Which of these 16 crystals that contain platinum has a density of 13.12 g/cm³, within 0.50 g/cm³? To answer that, the candidates were calculated one at a time with PET-OMAD-S in UPET.

The table below gives the mean atomic mass of each candidate, which was known in advance.

```
candidate       structure  mean atomic mass (u)
Ga2Cd3Pt3            Pmm2                132.74
PdPtSnBi             P3m1                157.30
ZrPtSi       half-Heusler                104.80
AuPt            CsCl type                196.03
Pt2Ir                Immm                194.13
ZrPtSn2S8            C2/m                 65.02
Ni6Pt2Si7Ge            Pm                 63.22
La2Hg3Pt3            Amm2                183.10
TiPd2PtSi4             Pm                 71.02
ZrPd2PtGe2           P2/m                107.40
Pt6SiGe2              P-6                149.31
Pt4Te3S             I-42m                149.40
Pt6Si2Ge             Cmmm                144.36
Zn3Pt3Sb2            Pmm2                128.11
Pd2Pt2Si3Ge            Pm                 94.99
PtSn            NiAs type                156.90
```

Among crystals that contain platinum, a higher mean atomic mass has mostly gone with a higher density in earlier results. I used that to guide the choice.

The search begins with Zn3Pt3Sb2. Its density is 12.60 g/cm³.

Too low, so the next choice is a crystal whose mean atomic mass is higher. That is Ga2Cd3Pt3, at 132.74 u, and it comes out at 13.19 g/cm³.

This crystal is the answer, since its result is within the tolerance of the target.